The task was to determine at which biaxial strain in the (0001) plane AlB2PN2 (P3m1) has a strain normal to the plane of 0.21 % to within 0.04 %. I answered it with r2SCAN runs in VASP. In this setup, runs are possible only at -1.5, -0.75, +0.75 and +1.5 %.

At +0.75 %, the first result was -0.20 %. The last value was too low. Because a crystal that is stretched in a plane usually gets thinner across it, I chose -1.5 % for the next run, and it gave 0.48 %. From a straight line through the last two runs I expected the target near -0.61 %. The run at -0.75 %, the nearest setting, gave 0.23 %. The result lies within the tolerance of the target, so no further runs are needed.